# Adjusting biaxial strain in the (100) plane to obtain a given band gap for Ge2SiN4 (I-42d)

This section determines the biaxial strain in the (100) plane at which Ge2SiN4 (I-42d) attains a band gap of 2.65 eV, within 0.01 eV, using PBEsol calculations carried out in Quantum ESPRESSO 7.5. Calculations are available at -2.25, -1.5, -0.75 and 0 % and at no other settings.

The first run, at 0 %, gives 2.58 eV. Too low a value from the first run, made at the end of the available range, leaves only one direction open. The next run therefore uses -0.75 % and gives 2.62 eV. A straight line through the last two runs reaches the target at about -1.31 %. The nearest available setting is -1.5 %, which gives 2.65 eV. Since this falls within the tolerance, the search is complete.